# Finding a target electron affinity among films that contain iodine

Among 12 films that contain iodine, we want one whose electron affinity is 3.599 eV, within 0.100 eV. The electron affinity is calculated for each candidate in turn, with r2SCAN in VASP 6.6.1. All structures used here come from an earlier relaxation with PBEsol.

Earlier calculations give the following band gap for each candidate.

| candidate | crystal structure | film | band gap (eV) |
|---|---|---|---|
| CsTlICl(110) | P4mm | 13.7 Å | 3.337 |
| Cs2SnI6(111) | Fm-3m | 6.7 Å | 0.884 |
| KNaI2(11-20) | R-3m | 4.7 Å | 4.387 |
| AgBiPI(11-20) | R3m | 8.1 Å | 0.864 |
| AgIO4(100) | I-42m | 7.8 Å | 0.496 |
| In2IBr(010) | Amm2 | 11.6 Å | 1.502 |
| Tl3IBr2(11-20) | P-6m2 | 9.1 Å | 2.771 |
| BaIF(100) | P4/nmm | 11.5 Å | 4.336 |
| Cd2PI(11-20) | R3m | 6.5 Å | 1.949 |
| Ca2IN(11-20) | R-3m | 7.5 Å | 1.695 |
| CaICl(111) | – | 8 Å, I at the surface | 4.766 |
| Cs2TeI6(111) | Fm-3m | 20.1 Å | 1.571 |

Among films that contain iodine, those with a larger band gap mostly have a smaller electron affinity, judging by earlier results. That shapes which candidate we try.

Our first run is on Ca2IN(11-20), which gives 1.771 eV. That is too low, so we move to a crystal with a smaller band gap: AgIO4(100), at 0.496 eV. It gives 6.232 eV. From the last two runs, a linear estimate suggests a band gap near 1.204 eV. In2IBr(010) is closest among the rest at 1.502 eV, and it comes out at 3.519 eV. This crystal fits the requirement, which wraps up the search after three runs.